# Lattice parameter a among crystals with the rock-salt structure

The target is a lattice parameter a of 6.0786 Å, within 0.0400 Å, among 11 crystals with the rock-salt structure. Each candidate is calculated in turn with RPBE, using GPAW.

Each candidate's mean atomic mass, known beforehand, is given in the following table.

```
candidate  mean atomic mass (u)
AlAs                       51.0
ScBi                      127.0
MgS                        28.2
YBi                       148.9
GaP                        50.3
AlSb                       74.4
ScSb                       83.4
InAs                       94.9
TiN                        30.9
ScAs                       59.9
AlP                        29.0
```

For crystals with the rock-salt structure, earlier results show that the lattice parameter a is mostly larger where the mean atomic mass is higher. This rule guides which candidate comes next.

The search opens with ScSb, whose lattice parameter a comes out as 5.9349 Å. Since the result falls short of the target, InAs follows, its mean atomic mass being higher at 94.9 u. The result is 5.7951 Å. With InAs, the result moves the wrong way, which shows that mean atomic mass alone does not decide the outcome. Since the result falls short of the target, ScBi follows, its mean atomic mass being higher at 127.0 u. The result is 6.0877 Å. With this result, the crystal sought has been found, and the search stops after three runs.